# Screening crystals of three elements for one particular mean nearest-neighbour distance

Which of 14 crystals of three elements has a mean nearest-neighbour distance of 2.56 Å, within 0.04 Å? The mean nearest-neighbour distance is calculated with WC in SIESTA, one candidate at a time. The mean atomic mass of each candidate is known in advance, as the table shows:

```
candidate        mean atomic mass (u)
ZrWN (P3m1)                        96
AuPdSn2 (P-3m1)                   135
Mg2CuAg3 (R-3m)                    73
GaCuSe2 (I-42d)                    73
Pb3TeSe2 (Immm)                   151
Ca2Pt3O8 (R-3m)                    61
MgTa2Au (Pmmm)                    146
WMoN2 (P3m1)                       77
Ta2GeSe (Imm2)                    128
CdCuO2 (R3m)                       52
InAsO4 (I4_1/a)                    42
Ge2SiN4 (R3m)                      33
LiBiO3 (R-3c)                      53
TlCuTe2 (P-4m2)                   131
```

Among crystals of three elements, a higher mean atomic mass usually goes with a larger mean nearest-neighbour distance. The search uses this as a guide. We start with Pb3TeSe2. The calculation gives 3.08 Å. That is too high, so the next candidate should have a lower mean atomic mass. The choice is ZrWN, whose mean atomic mass is 96 u. It gives 2.16 Å. Drawing a straight line through the last two results suggests a mean atomic mass of about 120 u. Next is Ta2GeSe, which comes nearest with 128 u. It returns 2.61 Å. What the search needed was a crystal with a mean atomic mass between 96 u and 128 u. Both the results so far and the rule guiding the search point to that range. Among the candidates not yet tried, none lies inside it. Ta2GeSe came nearest, with 2.61 Å.